**Finding the biaxial strain in the (100) plane for a target density in Ru2I3Br3 (Amm2)**

The goal is the biaxial strain in the (100) plane at which Ru2I3Br3 (Amm2) has a density of 5.730 g/cm³, to within 0.020 g/cm³. Runs use PBE+D3(BJ) in VASP. Runs are only possible at the settings -1.2, 0, +1.2 and +2.4 %.

We start at 0 % and obtain 5.972 g/cm³. Stretching a crystal usually lowers its density. With the value so far too high, the search continues at +1.2 %, which yields 5.847 g/cm³. A straight line through the two latest runs hits the target near +2.3 %, so the next run is at +2.4 %. It gives 5.724 g/cm³. The result lies within the tolerance, and the search ends after three runs.

All runs from this page are collected below in the order they were carried out.

| strain (%) | density (g/cm³) |
|---|---|
| 0 | 5.972 |
| 1.2 | 5.847 |
| 2.4 | 5.724 |